## Finding the biaxial strain in the (001) plane at which FeSiGe (Cmmm) reaches a target density

We look for the biaxial strain in the (001) plane that brings the density of FeSiGe (Cmmm) to 6.77 g/cm³ (tolerance 0.01 g/cm³), using PBEsol in GPAW 26.7.0. Runs are possible only at -3, -2, -1 and 0 %.

We start at -2 % and get 6.87 g/cm³. With the value too high, the search turns to -1 %, because stretching a crystal usually lowers its density. The run gives 6.77 g/cm³. This lies within the tolerance, so the search ends after two runs.